# Which biaxial strain in the (0001) plane gives BN (P6_3/mmc) the band gap we want?

For BN (P6_3/mmc), the aim is a band gap of 3.462 eV, within 0.010 eV. The question is what biaxial strain in the (0001) plane gets there, and rVV10 calculations in VASP answer it. The search is confined to 0, +1.2, +2.4 and +3.6 %, as these are the only settings at which runs can be made.

To begin with, a calculation at 0 % yields 3.560 eV. With the first run at a limit of the range and its value too high, the remaining candidates all lie on one side. Trying +2.4 % next gives 3.362 eV.

Going by a straight line through the last two runs, the target should be near +1.2 %. The nearest setting, +1.2 %, produces 3.461 eV. That is within the tolerance, so the search ends after three runs.